**Search over biaxial strain in the (100) plane for a set volume per atom in Fe3Co2Ni (P2/m)**

Calculations with PBE, run in VASP, are used to find the biaxial strain in the (100) plane at which Fe3Co2Ni (P2/m) has a volume per atom of 11.62 Å³ to within 0.02 Å³. Runs can be performed only at -1, 0, +1 and +2 %.

First run: 11.49 Å³ at 0 %. Because stretching a crystal usually gives it more volume, a value that is too low points towards +1 %. That setting yields 11.62 Å³. This meets the target: 11.62 Å³ at +1 %, after two runs.